# Among sheets that contain gallium, one with the right ionisation energy

The goal is a crystal with an ionisation energy of 5.52 eV, within 0.06 eV, from a pool of 10 sheets that contain gallium. Calculations with LDA, run in SIESTA 5.4.2, check the candidates one by one. The table shows the mean nearest-neighbour distance for every candidate, taken from earlier calculations.

```
candidate          form  mean nearest-neighbour distance (Å)
GaIn2Se2S  single layer                                2.487
GaTe           4 layers                                2.534
GaSe           3 layers                                2.441
Ga2SeS         2 layers                                2.366
GaGeTe     single layer                                2.496
Ga3Se2S    single layer                                2.386
ScGaS3     single layer                                2.331
Ga6Se5S    single layer                                2.411
Ga2S3      single layer                                2.390
GaIn2Se3       2 layers                                2.510
```

Among sheets that contain gallium, a larger mean nearest-neighbour distance has mostly gone with a lower ionisation energy in earlier results, and the search uses this to pick candidates. The search starts with GaGeTe, whose ionisation energy turns out to be 5.06 eV. The value falls short, which calls for a smaller mean nearest-neighbour distance. Next comes GaSe, with 2.441 Å, and it yields 5.48 eV. This is the crystal the search was looking for, found after two runs.